### Picking out one of the crystals that contain hydrogen by its volume per atom

Let's find which of 13 crystals that contain hydrogen reaches a volume per atom of 11.2 Å³, within 0.2 Å³. The volume per atom of each candidate comes from r2SCAN+D3(BJ) in the unnamed code, one at a time.

The table gives the mean atomic mass for each candidate, which we have already.

| candidate | structure | mean atomic mass (u) |
|---|---|---|
| ZnH14C14N2Cl2O | P-1 | 10.7 |
| HgH14C14N2Cl2O | P-1 | 14.6 |
| PbH22C16Br6N2F2 | P-1 | 19.7 |
| CdH14C14N2Cl2O | P-1 | 12.0 |
| H12C11S | P-1 | 7.3 |
| NiH12C12N2Cl4 | P-1 | 12.4 |
| PH13C16O2 | P-1 | 8.4 |
| H2C9S2Br2N2 | P-1 | 21.3 |
| ZnH6C2 | P2_1/c | 10.6 |
| NbH5 | I4/m | 16.3 |
| SnH9C3I | P2_1/m | 20.8 |
| H8C13S | P2/c | 8.9 |
| TeH5C9ClO | P-1 | 17.2 |

Among crystals that contain hydrogen, a higher mean atomic mass has mostly gone with a larger volume per atom in earlier results, so we can use the mean atomic mass as a guide.

We start with H12C11S, and its volume per atom comes out at 9.1 Å³.

We're under the target, so the next candidate should have a higher mean atomic mass. CdH14C14N2Cl2O has 12.0 u, and it comes out at 10.9 Å³.

A linear estimate from the last two results points to a mean atomic mass of roughly 12.8 u. So we take NiH12C12N2Cl4, whose mean atomic mass is 12.4 u, and get 11.1 Å³.

So this crystal is the match, and the search ends after three runs.